The question here is which strain along [100] under uniaxial stress brings the density of BaGe (Cmcm) to 5.30 g/cm³, with a tolerance of 0.01 g/cm³. The runs were done with PET-MAD-S 1.6 in UPET. Only the settings -2, -1, 0, +1 and +2 % are available for runs.

The search begins with a run at +2 %, which gives 5.22 g/cm³.

The current result is too low. We know that stretching a crystal usually lowers its density, so we move to 0 %, and the value there is 5.27 g/cm³.

A straight line through the last two runs reaches the target at about −1.2 %. The nearest available setting is −1 %, which gives 5.30 g/cm³.

The result lies within the tolerance, and the search is done after three runs.